**Tuning the mean nearest-neighbour distance of GaP (zinc blende) by share of P replaced by N**

Task: find the share of P replaced by N at which GaP (zinc blende) has a mean nearest-neighbour distance of 1.942 Å ± 0.020 Å, using PET-MAD-S 1.6 in UPET 0.3.1. Only 0, 25, 50, 75 and 100 % are available as settings for the runs.

We start at 0 % and obtain 2.359 Å. Since the first run, at an extreme setting, came out too high, the search can only move in one direction. 50 % is next and yields 2.104 Å. A straight line through the last two runs reaches the target near 82 %. The nearest available setting is 75 %, which gives 2.034 Å. The value moved toward the target without reaching it. Going further, to 100 %, gives 1.947 Å. That meets the target 1.942 Å within the tolerance. Search complete after four runs.